Share of Rb replaced by Cs as a control on the volume per atom of RbCl (CsCl type)

We ask at which share of Rb replaced by Cs the volume per atom of RbCl (CsCl type) reaches 32.646 Å³, within 0.200 Å³, and answer this with vdW-DF-cx calculations in SIESTA. Calculations are available only at the following settings: 0, 25, 50, 75 and 100 %.

The first run, at 25 %, gives 29.987 Å³. That falls short of the target. To learn which way the value moves, a second run is made at 75 %, yielding 31.809 Å³. A linear estimate from the last two results places the target near 98 %. We therefore run at 100 %, the closest available setting, and obtain 32.607 Å³. The value falls within the tolerance, and the search stops here, having used three runs.

All runs mentioned in this section appear in the table below, listed chronologically.

```
share replaced (%),volume per atom (Å³)
25,29.987
75,31.809
100,32.607
```